Target: a lattice parameter c of 11.51 Å for Cu2IN (I-4m2), with a tolerance of 0.02 Å. The setting to vary is the pressure, and the calculations use LDA in VASP 6.6.1. The settings available for the runs are 0, 2, 4, 6 and 8 GPa, and no others.

We start at 0 GPa and get 11.94 Å.

Our value is too high, and pressure usually shortens the lattice parameters. The search therefore moves to 4 GPa, where we get 11.71 Å.

A straight line through the last two runs reaches the target at about 7.5 GPa. The nearest available setting is 8 GPa, which gives 11.52 Å.

That is within the tolerance, and the search ends after three runs.